# Searching crystals that contain nickel for a given density

To find which of 11 crystals that contain nickel reaches a density of 11.286 g/cm³ (within 0.200 g/cm³), I calculated candidates one after the other using EAM in LAMMPS 22 Jul 2025.

The mean atomic mass was already known for every candidate, as listed below.

```
candidate    structure  mean atomic mass (u)
AlNiCuPt         F-43m                 86.08
CoNiPt          P4/nmm                104.24
Ta8Ni3Pt          P422                151.56
TiNiWMo          F-43m                 96.59
Co3Ni3Pt2           Pm                 92.88
FeCoNi            Imm2                 57.82
Fe3Ni2Pd          C2/m                 65.22
FeNi6Pt           Cmcm                 75.39
Fe2Co2Ni3Pt       I4mm                 75.09
Co5NiPt2          Immm                 92.94
TaNi3            Fm-3m                 89.26
```

For crystals that contain nickel, previous results suggest that the mean atomic mass and the density mostly rise together. Candidates with a higher mean atomic mass should therefore have a higher density, and I chose on that basis. Starting with FeCoNi, I got a density of 8.574 g/cm³. The value was below the target. Going to a higher mean atomic mass meant TaNi3, at 89.26 u, which gave 12.243 g/cm³. A straight line through the last two results puts the target at a mean atomic mass of about 81.06 u. Of the candidates left, AlNiCuPt comes nearest (86.08 u), and it gave 11.276 g/cm³. That puts it within the tolerance, so I stopped the search with this crystal.